Debye temperature of ScGa3In2N6 (Cm) as a function of share of Ga replaced by Al

The task is to find the share of Ga replaced by Al at which the Debye temperature of ScGa3In2N6 (Cm) reaches 529 K, within 6 K. PBE calculations in the unnamed code provide the answer. The available runs cover 0, 33.3, 66.7 and 100 % and no settings in between.

The search begins at 100 %, which gives 546 K. The search opens at the extreme end of the range, and the result there is too high. That leaves settings on one side only. We run 33.3 % next and obtain 491 K.

The linear estimate from the last two runs puts the target near 79 %. We run the closest setting, 66.7 %, and get 517 K. The available settings do not include one that hits the target. Settings 66.7 % and 100 % are adjacent and their results enclose 529 K, but both miss the tolerance. Setting 66.7 % gives the closer value, 517 K. A straight line through the two results crosses the target at about 80 %.